# Biaxial strain in the (0001) plane needed for a chosen volume per atom in InAg3Au (R3m)

Target: a volume per atom of 17.810 Å³ for InAg3Au (R3m), within 0.020 Å³. Setting: biaxial strain in the (0001) plane. Method: PBEsol in VASP 6.6.1. Runs can be done only at -1.5, -0.75, 0, +0.75 and +1.5 %, and at no other settings.

The search opens with a run at 0 %. The result is 17.912 Å³. -0.75 % comes next, because the value is too high and stretching a crystal usually gives it more volume. This run gives 17.801 Å³. That falls within tolerance, which finishes the search in two runs. Interpolated between the runs, the precise target of 17.810 Å³ corresponds to about -0.689 %.